Aim: among 13 crystals of two elements, find one with a volume per atom of 14.2 Å³, within 1.0 Å³. Candidates are calculated one by one with PBE in VASP.

Known in advance for every candidate is its mean atomic mass, given here.

| candidate | mean atomic mass (u) |
|---|---|
| Pr3Mo (Cu3Au type) | 130 |
| Cd3O2 (I4/mmm) | 74 |
| MgF (rock salt) | 22 |
| K2Ge (I4/mmm) | 50 |
| Zr3Si (Fm-3m) | 75 |
| Ti4C (P6/mmm) | 41 |
| Si2As (P4/nmm) | 44 |
| Ba2Be (Pn-3m) | 95 |
| KZr2 (P6/mmm) | 74 |
| NaSc7 (Fm-3m) | 42 |
| Be3Te4 (P-4m2) | 77 |
| Ni3Sn (Fm-3m) | 74 |
| PtS2 (Pbam) | 86 |

Earlier results suggest a rule for crystals of two elements. Those with a higher mean atomic mass mostly show a larger volume per atom, and the next candidate is picked accordingly.

For Si2As, the first candidate, the volume per atom is 16.7 Å³. Since the value is too high, Ti4C is chosen for its lower mean atomic mass of 41 u. Its result is 16.6 Å³. Too high. The next candidate should have a lower mean atomic mass, so MgF (22 u) is tried. It gives 14.7 Å³. This crystal is the one sought. The search is complete after three runs.